Crystals that contain nitrogen: screening by elastic constant C11

The elastic constant C11 of 15 crystals that contain nitrogen is calculated one candidate at a time, with PET-OMat-S in UPET 0.3.1, until one comes within 10.00 GPa of 238.11 GPa.

Earlier calculations give the following values of formation energy for the candidates.

```
candidate          formation energy (eV/atom)
Hf4VN3 (P6_3/mmc)                      −1.285
Ti4C3N (Pm-3m)                         −1.135
ZrV2N3 (P-3m1)                         −1.223
HfTa2N3 (P-3m1)                        −1.206
V3In2N (P4_132)                        −0.128
Hf3Sn3N8 (R3)                          −0.623
Ti3NbN4 (P4/mmm)                       −1.554
Nb5CN4 (I4/m)                          −0.884
ScGa2N3 (P6_3mc)                       −0.857
KCuWN2 (P-4m2)                          0.126
TaNb4N5 (I4/mmm)                       −0.964
Ni2CN (P4/mmm)                          0.823
ZrNb3C2N2 (P3m1)                       −0.910
Sc2Ga3InN6 (R3)                        −0.749
ZrHfNbN3 (P-3m1)                       −1.537
```

Previous results for crystals that contain nitrogen show formation energy and elastic constant C11 varying in opposite directions in most cases, those with a higher formation energy having a lower elastic constant C11. This was used to direct the search.

1. The first calculation, for ZrNb3C2N2, yields an elastic constant C11 of 472.91 GPa.
2. The value exceeds the target. The next candidate therefore has a higher formation energy: KCuWN2, at 0.126 eV/atom, which gives 51.11 GPa.
3. A linear estimate from the last two results places the target near a formation energy of −0.333 eV/atom. The closest remaining candidate is V3In2N (−0.128 eV/atom), which gives 232.75 GPa.

As the result lies within the tolerance, the search ended with this crystal.